The target is a band gap of 0.39 eV for Nb2Pd3Se8 (Pbam), with a tolerance of 0.02 eV. The biaxial strain in the (010) plane is varied, and each setting is calculated with PBE in CP2K 2026.2. Only the values -3.6, -2.4, -1.2 and 0 % can be sampled in the calculations.

The search begins at 0 %, which gives 0.61 eV. Run one used the outermost setting, and the value came out too high. The remaining settings are all on one side. The search moved to −1.2 %. This run gave 0.56 eV.

The step went the right way. Going further, to −2.4 %, gives 0.39 eV. This result lies close enough to the target of 0.39 eV. The search stops after three runs.